The task is to find, among 9 films that contain beryllium, one with a surface energy of 0.76 J/m² ± 0.08 J/m². The candidates are calculated one after another with PBE in GPAW.

Values of mean nearest-neighbour distance, known from earlier calculations, are as follows for each candidate.

```
candidate,crystal structure,film,mean nearest-neighbour distance (Å)
BeCo(110),CsCl type,5.5 Å,2.2310
Be2B(111),antifluorite,7.9 Å,1.9313
CaBe2Ge2(100),P4/nmm,4.0 Å,2.4063
BeGeAsP(11-20),R3m,5.7 Å,2.2353
LiBeAs(100),P4/nmm,5.6 Å,2.3621
BeSiN2(110),I-42d,10.1 Å,1.7212
ZrBeSi(11-20),P6_3/mmc,3.7 Å,2.3486
Zn2BeTeS2(010),Imm2,5.9 Å,2.2904
LiBe2GePb(100),P4/nmm,7.9 Å,2.3968
```

For films that contain beryllium, earlier results suggest that a larger mean nearest-neighbour distance usually comes with a lower surface energy, so the choice follows that trend.

The calculation for Be2B(111), the first candidate, gives a surface energy of 1.70 J/m².

This is too high, so a crystal with a larger mean nearest-neighbour distance is taken next: BeGeAsP(11-20), with 2.2353 Å. It gives 0.79 J/m².

This matches the target of 0.76 J/m² within the tolerance. The crystal sought has been found.